Selection of a crystal with a required band gap from crystals of space group P3m1

Which of 12 crystals of space group P3m1 has a band gap of 1.96 eV, to within 0.20 eV? Candidates are calculated one after another with HSE06@PBE in GPAW 26.7.0. All structures used here were previously relaxed with PBE+D3(BJ). The mean atomic mass of each candidate is already known and is listed below.

| candidate | mean atomic mass (u) |
|---|---|
| Ga8SeS7 | 53.8 |
| Hf5SeS9 | 84.0 |
| ZrPtSe2S2 | 84.7 |
| Cd2PI | 95.7 |
| Li4I3Cl | 55.5 |
| Al6Ga2Te2Se3S3 | 55.6 |
| Ga4SeS3 | 56.8 |
| ZrHfSe3S | 89.8 |
| Ca2BrCl3 | 44.4 |
| Mg2IBr3 | 69.2 |
| WMoTe2S2 | 99.9 |
| ZrAsBr | 82.0 |

In earlier results for crystals of space group P3m1, those with a higher mean atomic mass have, for the most part, a smaller band gap. The selection of candidates takes this into account.

Cd2PI is taken as the starting candidate, and its band gap is found to be 0.81 eV.

With the value too low, Hf5SeS9 is chosen next for its lower mean atomic mass of 84.0 u. The calculation returns 1.21 eV.

The straight line defined by the last two results meets the target at a mean atomic mass of approximately 62.1 u. The next calculation is therefore for Ga4SeS3, whose mean atomic mass of 56.8 u is the closest available, and it gives 2.10 eV.

This is close enough to the target of 1.96 eV, and the search concludes with this crystal after three runs.